Search over biaxial strain in the (0001) plane for a target mean nearest-neighbour distance of VPt4Ge (P-6m2)

It is to be determined at which biaxial strain in the (0001) plane the mean nearest-neighbour distance of VPt4Ge (P-6m2) is 2.562 Å, with a tolerance of 0.002 Å. MACE-MPA-0 calculations in MACE are used for this. Only the settings -2.4, -1.2, 0, +1.2 and +2.4 % are available for the runs.

A first run was made at 0 %, giving 2.579 Å.

With the value so far being too high, the search is moved towards -1.2 %, because stretching a crystal usually moves its atoms apart. This run gives 2.569 Å.

The linear estimate based on the last two runs is about -2.0 %. Since -2.4 % is the nearest available setting, it was chosen, giving 2.561 Å.

The tolerance is met, so the search is ended here.